Matching a wanted band gap among crystals of space group R-3 that contain oxygen

This search runs through 13 crystals of space group R-3 that contain oxygen, one AM05 calculation in Quantum ESPRESSO at a time, until a band gap of 4.03 eV, within 0.20 eV, turns up. We take the structures as relaxed with PBEsol and do not relax them again. We already know the mean atomic mass for all candidates. Here are the values.

\begin{tabular}{lr}
\hline
candidate & mean atomic mass (u) \\
\hline
CaZnC2O6 & 22.55 \\
MgGeO3 & 28.99 \\
CdTiO3 & 41.65 \\
La2PtGeO6 & 64.15 \\
La2PtSnO6 & 68.76 \\
CdSnO3 & 55.82 \\
NaLiN2O6 & 15.39 \\
CaCdC2O6 & 27.25 \\
CaMgC2O6 & 18.44 \\
Ba2TaBiO6 & 76.06 \\
La2PtSiO6 & 59.70 \\
Ir3RuO8 & 67.14 \\
Sr2TaAlO6 & 47.92 \\
\hline
\end{tabular}

The search draws on a trend in earlier results for crystals of space group R-3 that contain oxygen. Those with a higher mean atomic mass mostly show a smaller band gap.

1. The first candidate is CaMgC2O6, and its band gap comes out at 5.07 eV.
2. That is too high, so we pick a crystal with a higher mean atomic mass: MgGeO3, with 28.99 u. It gives 3.93 eV.

That matches the target of 4.03 eV, and the search ends after two runs.